**Search over biaxial strain in the (001) plane for a target minimum direct gap of RbHgF3 (cubic perovskite)**

The minimum direct gap of RbHgF3 (cubic perovskite) was to be brought to 2.13 eV, within 0.02 eV, by choice of the biaxial strain in the (001) plane. The runs used LDA in FLEUR MaX-R8.1. Before these calculations, the structures had been relaxed with PBE. The set of settings was fixed in advance at 0, +1, +2 and +3 %, so runs could be made at these values only.

The search began at +1 %, which gave 2.36 eV. The result exceeded the target, but a single run gave no direction. A second run at +3 % gave 2.14 eV. With this the target was reached within the tolerance. The search took two runs in total.